Target elastic constant C11 in crystals of space group P4/mmm

Goal: an elastic constant C11 of 266.0 GPa, within 6.0 GPa, among 8 crystals of space group P4/mmm. Method SevenNet-l3i5, program SevenNet 0.13.0, one crystal per run.

Earlier calculations give the following volume per atom for the candidates.

```
candidate  volume per atom (Å³)
Y6SnPb                   28.848
Mn2Ni5Pt                 12.032
Sr2HfPbO6                14.925
Na2TaNbO6                12.761
Cr2FeRuN                 10.946
TiTaC2                   10.765
Co5Pd                    11.865
NbMoCN                   10.786
```

The choice of candidates relies on earlier results for crystals of space group P4/mmm, in which a larger volume per atom has mostly come with a lower elastic constant C11. Run 1, Co5Pd: elastic constant C11 276.5 GPa. Too high, so the search moves to a larger volume per atom. Mn2Ni5Pt, with 12.032 Å³, gives 295.2 GPa. Away from the target with Mn2Ni5Pt, contrary to what volume per atom suggested. Continuing the search. Since the result is above the target, the next candidate has a larger volume per atom. The choice is Na2TaNbO6 (12.761 Å³), which gives 416.1 GPa. Against the heuristic: Na2TaNbO6 is further from the target. Volume per atom is not all that counts. Continuing. Being above the target, this calls for a larger volume per atom. Sr2HfPbO6, at 14.925 Å³, gives 268.8 GPa. This is the crystal sought. Search closed.